## The pressure at which PtS (P4_2/mmc) reaches the wanted volume per atom

Our aim was to tune the pressure until the volume per atom of PtS (P4_2/mmc) came within 0.060 Å³ of 17.927 Å³. All runs were done in Quantum ESPRESSO with PBEsol. Our choice was restricted to the settings we could actually run, which were 0, 2.5, 5, 7.5 and 10 GPa.

We started at 0 GPa and got 18.265 Å³.

Since pressure lowers the volume per atom and our value was too high, it made sense to try 5 GPa next. That run gave 17.661 Å³.

A linear estimate based on the last two runs gives about 2.8 GPa. We ran 2.5 GPa, as close to that as possible, and obtained 17.951 Å³.

This meets the target of 17.927 Å³ within the tolerance, which ends the search.